We search for the biaxial strain in the (10-10) plane that brings the volume per atom of SiGe (P6_3mc) to 21.83 Å³, allowing 0.02 Å³, using revTPSS in VASP 6.6.1. The available runs cover -0.5, 0, +0.5 and +1 % and no other settings.

The first run, at 0 %, gives 21.50 Å³. The value so far is too low. Since stretching a crystal usually gives it more volume, the next run moves to +0.5 %. It gives 21.67 Å³. A linear estimate from the last two runs puts the target near +0.97 %. We run at +1 %, the closest available setting, and obtain 21.83 Å³. With this, the target is met and the search is complete.